### Reaching a chosen volume per atom in AlGaInP3 (P3m1) by adjusting strain along [0001] under uniaxial stress

Our aim is to tune the strain along [0001] under uniaxial stress until the volume per atom of AlGaInP3 (P3m1) equals 22.01 Å³ within 0.02 Å³, with every step computed using r2SCAN+D3(BJ) in GPAW 26.7.0. The settings available for the runs are limited to 0, +0.8, +1.6 and +2.4 %.

The search opens with a run at 0 %, and the result is 21.91 Å³.
The result up to this point is too low. It is known that stretching a crystal usually gives it more volume, so the setting has to be shifted accordingly, and with +0.8 % the calculation gives 22.01 Å³.
This lies within the tolerance of the target, so the search ends here.